The goal is a maximum zone-centre vibration frequency of 129 cm⁻¹ for Na (hcp), with a tolerance of 10 cm⁻¹, and the setting we vary is the share of Na replaced by Li. Each run is a PBEsol calculation in VASP 6.6.1. Runs exist for 0, 33.3, 83.3 and 100 %. Those are the only settings we can pick from.

At 83.3 %, the first calculation comes out at 291 cm⁻¹. We're above the target, and from one run we can't see which way to go. The next run, at 0 %, gives 131 cm⁻¹. This result is within the tolerance, which ends the search.